Control of the volume per atom of FeCo (CsCl type) by the pressure

To find where the volume per atom of FeCo (CsCl type) equals 10.89 Å³ within 0.01 Å³, we vary the pressure and calculate each setting with PBEsol in GPAW 26.7.0. We compute this quantity only at 0, 1.5, 3 and 4.5 GPa.

We start at 1.5 GPa and obtain 11.03 Å³.

The value so far is too high. Since pressure lowers the volume per atom, the next run uses 4.5 GPa, which gives 10.89 Å³.

With this value inside the tolerance around the target of 10.89 Å³, the search concludes.